Crystals that contain silver screened by formation energy

This search looked among 13 crystals that contain silver for one with a formation energy of -0.292 eV/atom, within 0.040 eV/atom. Candidates were calculated one after another using PBE in the unnamed plane-wave code.

The mean atomic mass was available for all candidates before the search and is shown in the following table.

| candidate | mean atomic mass (u) |
|---|---|
| In2Ag3BiO6 (C2/m) | 71.5 |
| LiLa2MgAg4 (P4/mmm) | 92.6 |
| GaAgTe2 (I-42d) | 108.2 |
| InNi2Ag (P4/mmm) | 85.0 |
| InAgO (C2/m) | 79.6 |
| AgAsO3 (C2/c) | 46.2 |
| Ag3Au3Sn2 (Amm2) | 144.0 |
| K3Ag3Bi2 (P-6m2) | 107.4 |
| Al2CuAgSe4 (Pc) | 67.7 |
| Na12CuAgHg2O8 (Amm2) | 40.7 |
| NiAgAuPd (Cm) | 117.5 |
| Na5Li2AgO4 (C2/m) | 25.1 |
| AgAuAs2O6 (C2/c) | 55.1 |

Among crystals that contain silver, a higher mean atomic mass mostly went with a higher formation energy in earlier results, and the search made use of this.

The search started from Ag3Au3Sn2, which gave -0.052 eV/atom.

This was too high, so a crystal with a lower mean atomic mass came next: GaAgTe2, with a mean atomic mass of 108.2 u. It gave -0.286 eV/atom.

The value was within the tolerance, so this crystal was taken as the result of the search.